I looked for a crystal among 10 crystals of space group I-4 with a minimum optical phonon frequency of 124 cm⁻¹, give or take 7 cm⁻¹. Each candidate was calculated in turn with PBEsol in GPAW. The table below gives the mean nearest-neighbour distance of each candidate, taken from earlier calculations.

| candidate | mean nearest-neighbour distance (Å) |
|---|---|
| Ga4SeC2S | 2.120 |
| GaCu2BSe4 | 2.202 |
| In4SeC2S | 2.289 |
| BNO4 | 1.392 |
| LiZnPTe4 | 2.527 |
| AlGa4As5 | 2.462 |
| BAsO4 | 1.513 |
| Al4SeC2S | 2.082 |
| BeCdSi2As4 | 2.346 |
| ZnAg2SiS4 | 2.260 |

The choice follows a trend seen earlier among crystals of space group I-4, where a larger mean nearest-neighbour distance mostly goes with a lower minimum optical phonon frequency.

I began with Al4SeC2S and got 157 cm⁻¹. Too high. I moved to GaCu2BSe4, whose mean nearest-neighbour distance is larger at 2.202 Å, and got 64 cm⁻¹. Linear estimate: mean nearest-neighbour distance of about 2.125 Å. Nearest candidate left: Ga4SeC2S (2.120 Å), result 101 cm⁻¹. After three runs, the search ends without a match. Going by the results so far and the rule I used to pick candidates, the crystal I am after should have a mean nearest-neighbour distance between 2.082 Å and 2.120 Å, but none of the untried candidates falls in that range. The closest I got was Ga4SeC2S, at 101 cm⁻¹.